### Search over pressure for a given volume per atom of MnFe2Co2NiPdPt (R3m)

The question is which pressure brings the volume per atom of MnFe2Co2NiPdPt (R3m) to 12.71 Å³, with a tolerance of 0.04 Å³. It is answered with MACE-MPA-0 calculations in MACE. Results can be obtained for 0, 3, 6 and 12 GPa, and for no setting in between or beyond.

The search begins at 0 GPa, which gives 12.94 Å³.

So far the result is too high. It is known that pressure lowers the volume per atom. This points to 3 GPa as the next setting, and it gives 12.70 Å³.

This run is within the tolerance. No further settings are tried.